# The lattice parameter c of Si3Ge (C2/m) as a function of pressure

Using Tersoff in LAMMPS 22 Jul 2025, we search for the pressure that gives Si3Ge (C2/m) a lattice parameter c of 6.6713 Å, within a tolerance of 0.0040 Å. Only the settings 0, 1, 2, 3 and 4 GPa can actually be computed here.

Our first calculation is at 0 GPa, and it gives 6.7191 Å. We are too high at the moment. Recall that pressure usually shortens the lattice parameters. Following that, we try 2 GPa next, which gives 6.6727 Å. This lands close enough to 6.6713 Å, and we stop.